Among 11 aluminium-doped crystals, a crystal with a maximum gap near the Fermi level of 1.21 eV, within 0.06 eV, is sought. Each candidate is calculated in turn with rev-vdW-DF2 using VASP 6.6.1. Earlier calculations give the following values of distance to the site's neighbours for the candidates.

```
candidate  crystal structure                                                              defect  mean distance to neighbours (Å)
MoTeSe                 P-6m2                                          Al-doped, cell of 24 atoms                            2.586
Ge2SeS                Pmn2_1                                          Al-doped, cell of 32 atoms                            2.300
Ga3InSe3S               P3m1                                          Al-doped, cell of 32 atoms                            2.435
GeSiC2                 P-6m2                                          Al-doped, cell of 36 atoms                            1.905
CdH2O2                 P-3m1  Al-doped, +1% biaxial strain in the (0001) plane, cell of 30 atoms                            1.969
GeBi2Te4                R-3m                                          Al-doped, cell of 28 atoms                            2.938
PbO                   P4/nmm                                          Al-doped, cell of 32 atoms                            1.843
SiC                    P-6m2                                          Al-doped, cell of 36 atoms                            1.881
BN                     P-6m2                                          Al-doped, cell of 36 atoms                            1.754
MgSnO3                   R3m  Al-doped, +2% biaxial strain in the (0001) plane, cell of 35 atoms                            2.044
ZnCdH4O4                P2/m                                          Al-doped, cell of 40 atoms                            1.944
```

Among aluminium-doped crystals, those with a larger distance to the site's neighbours have mostly had a smaller maximum gap near the Fermi level in earlier results, and the search uses this as a guide.

1. The search starts with Al-doped PbO, which gives 1.56 eV.
2. The result is too high. The next candidate, Al-doped CdH2O2, has a larger distance to the site's neighbours (1.969 Å) and gives 1.24 eV.

This matches the target within the tolerance, so this crystal is the one sought.